The aim is to identify, among 11 crystals that contain gallium, a crystal with a Debye temperature within 10 K of 609 K. The Debye temperature is obtained with r2SCAN in the unnamed plane-wave code for a single candidate at a time.

The mean atomic mass is already known for each candidate and is listed below:

| candidate | mean atomic mass (u) |
|---|---|
| AlGa2Cd3Bi3Te3 (Cm) | 126 |
| Al3Ga3SbAs5 (P3m1) | 66 |
| Al2GaInB2Sb6 (C2) | 83 |
| ZnAlGaO4 (Imma) | 32 |
| HfZn3Al2Ga (C2/m) | 71 |
| ScGa5N6 (R3) | 40 |
| ScAlGa2N4 (P-42m) | 33 |
| AlGaIn2P4 (Pm) | 56 |
| Al2GaN3 (Cmc2_1) | 28 |
| Ta3GaRu2 (P4/mmm) | 136 |
| GaN (wurtzite) | 42 |

Among crystals that contain gallium, a higher mean atomic mass has generally gone together with a lower Debye temperature in earlier results, and the search makes use of this.

Starting with ScGa5N6, one obtains a Debye temperature of 584 K.

The value lies below the target. The search therefore turns to ScAlGa2N4, whose mean atomic mass of 33 u is lower, and obtains 607 K.

This value agrees with the target of 609 K within the tolerance, so this crystal is the one sought.